# Looking through crystals that contain arsenic for a set value of volume per atom

We have 9 crystals that contain arsenic and want the one whose volume per atom is 24.8 Å³, give or take 0.4 Å³. Using PBEsol in VASP, we compute the volume per atom candidate by candidate. We start from the known mean atomic mass of each candidate:

| candidate | structure | mean atomic mass (u) |
|---|---|---|
| Al2Ga2In4SbAs7 | Amm2 | 81 |
| Ga12BiSb2As3P6 | P1 | 71 |
| Si3As4 | P6_3/m | 55 |
| AlGa3As2N2 | Pm | 52 |
| Ga3In3As5P | Cm | 80 |
| Li2BiAsO6 | R3 | 39 |
| AlGa6InAs4P4 | P1 | 61 |
| Zn3As2 | P4_2/nmc | 69 |
| GaIn3Sb3As | Amm2 | 107 |

Among crystals that contain arsenic, a higher mean atomic mass mostly goes with a larger volume per atom, according to earlier results. That helps us pick the next candidate. Our first calculation, for Li2BiAsO6, gives 11.0 Å³. The value is too low. Going to a higher mean atomic mass, the next candidate is Al2Ga2In4SbAs7 at 81 u, giving 26.1 Å³. By a linear estimate, the target should sit at a mean atomic mass near 77 u. So we try Ga3In3As5P, whose mean atomic mass of 80 u is closest, and obtain 25.0 Å³. That matches 24.8 Å³ within the tolerance, so this crystal is our answer.